This search looks for the biaxial strain in the (0001) plane at which FeCuSe2 (P3m1) reaches a strain normal to the plane of 1.169 %, within 0.100 %. I ran the calculations with PET-OMat-S in UPET. Only the settings -1.5, -0.75, +0.75 and +1.5 % are open to me for calculations.

I began with a run at +1.5 %, which gave -0.962 %. At this point the result is too low. I know that a crystal that is stretched in a plane usually gets thinner across it, so the next setting to try is -0.75 %. It gave 0.563 %. A straight line through the last two runs reaches the target at about -1.64 %. The nearest available setting is -1.5 %, which gave 1.218 %. The result lies within the tolerance of the target, so no further runs are needed.